Which pressure brings the minimum optical phonon frequency of ZnGa2Ni (P-3m1) to 144.9 cm⁻¹, within 1.0 cm⁻¹? Calculations with PBEsol, carried out in the unnamed code, settle this. Calculations can be run only at the settings 0, 2, 4 and 6 GPa.

We begin at 0 GPa. The result is 123.4 cm⁻¹. The opening run sat at one end of the range of settings. Its value is too low. This leaves only the settings on one side. The search continues with 2 GPa, which yields 131.2 cm⁻¹. The last two runs define a straight line. It meets the target at roughly 5.5 GPa, so the next run is at 6 GPa. The value is 144.4 cm⁻¹. The result falls within the tolerance around the target. The search is complete after three runs.